We want to know at which biaxial strain in the (001) plane the strain normal to the plane of NbCu3Se2S2 (Cmm2) reaches −0.388 %, within 0.040 %. We answer this with MACE-MPA-0 calculations in MACE 0.3.16. Runs are available at -1, -0.5, +0.5 and +1 % and at no other settings.

A first calculation at −1 % returns 0.444 %. The value obtained so far is too high. Since a crystal that is stretched in a plane usually gets thinner across it, the next run uses −0.5 %, which gives 0.219 %. A straight line through the last two runs reaches the target at about +0.85 %. The nearest available setting is +1 %, which gives −0.410 %. The result is close enough to the target of −0.388 %, and no further runs are needed.

The table below lists every run described above, in the order in which it was made.

```
strain (%)  normal strain (%)
−1                      0.444
−0.5                    0.219
1                      −0.410
```